Which of the crystals that contain barium has the band gap we want

The task is to find, among 10 crystals that contain barium, a crystal with a band gap of 0.902 eV, to within 0.100 eV, calculating one candidate at a time with PBE0 in PySCF. Before any of this, the structures had been relaxed with a different method, r2SCAN.

To guide the choice, this is the mean atomic mass of every candidate, already known:

```json
[
  {"candidate": "BaP", "structure": "P-6m2", "mean atomic mass (u)": 84.2},
  {"candidate": "BaS", "structure": "rock salt", "mean atomic mass (u)": 84.7},
  {"candidate": "BaAg2GeS4", "structure": "I-42m", "mean atomic mass (u)": 69.2},
  {"candidate": "BaTiO3", "structure": "cubic perovskite", "mean atomic mass (u)": 46.6},
  {"candidate": "BaCu2S2", "structure": "I4/mmm", "mean atomic mass (u)": 65.7},
  {"candidate": "BaAg2GeSe2S2", "structure": "Fmm2", "mean atomic mass (u)": 81.0},
  {"candidate": "BaAs", "structure": "P-6m2", "mean atomic mass (u)": 106.1},
  {"candidate": "BaSb", "structure": "P-6m2", "mean atomic mass (u)": 129.5},
  {"candidate": "BaTiO3", "structure": "P4mm", "mean atomic mass (u)": 46.6},
  {"candidate": "Ba3AsN", "structure": "Pm-3m", "mean atomic mass (u)": 100.2}
]
```

So, going by earlier results for crystals that contain barium, a higher mean atomic mass mostly means a smaller band gap, and that is how the candidate is chosen. The first calculation is for BaAg2GeS4, and the result is 1.970 eV. The value lies above the target. A crystal with a higher mean atomic mass should help, so Ba3AsN (100.2 u) is next, giving 0.858 eV. With that result, close to 0.902 eV, this crystal is the one the search was looking for.